Out of 13 crystals that contain aluminium we seek one whose effective hole mass is 1.025 mₑ to within 0.060 mₑ, computing the effective hole mass for one candidate at a time with PBE in VASP 6.6.1.

For each candidate, the table lists the band gap obtained in earlier calculations.

```
candidate          band gap (eV)
Sc2AlGaO6 (R-3)            4.611
Al8GaInAs10 (Cm)           1.187
LiAlC (P6_3/mmc)           1.836
Al2In3BN6 (P31m)           0.782
LaScAl2O6 (P-3m1)          3.504
AlGaIn2N4 (I-42m)          0.654
YScAl2In2N6 (C2)           1.530
AlInI6O18 (P3)             3.349
ScAlIn2N4 (Pm)             1.157
Al4Sb3As (P-4m2)           0.872
Al3InAs2P2 (Pm)            1.087
Al6Sb4AsP (C222)           0.853
AlIn5AsP5 (P1)             0.697
```

Earlier results for crystals that contain aluminium show that those with a larger band gap mostly have a larger effective hole mass. This guides the choice of the next candidate. AlGaIn2N4 is calculated first, and its effective hole mass is 0.228 mₑ. Because the last result falls short of the target, LiAlC is taken next for its larger band gap of 1.836 eV. Its result is 0.607 mₑ. A linear estimate from the last two results places the target near a band gap of 3.140 eV. The closest remaining candidate is AlInI6O18, with 3.349 eV, which yields 2.916 mₑ. The search is concluded at this step. Given the rule that guided it and the values obtained, the band gap sought lies between 1.836 eV and 3.349 eV. Among the candidates that have not been tried, there is none in this range. For comparison, the closest result was that of LiAlC, at 0.607 mₑ, after three runs in total.